Finding the share of B replaced by Al for a set electron affinity in BN (single layer)

Runs with PBE in VASP determine the share of B replaced by Al at which BN (single layer) has an electron affinity of 1.6 eV, within 0.1 eV. Only the settings 0, 33.3, 66.7 and 100 % are available for this search.

A first run at 0 % returns 1.2 eV. The opening run takes the outermost setting and falls short of the target. No setting lies further out, so the next candidate is 33.3 %. It gives 1.6 eV. The value falls within the tolerance of the target, which ends the search.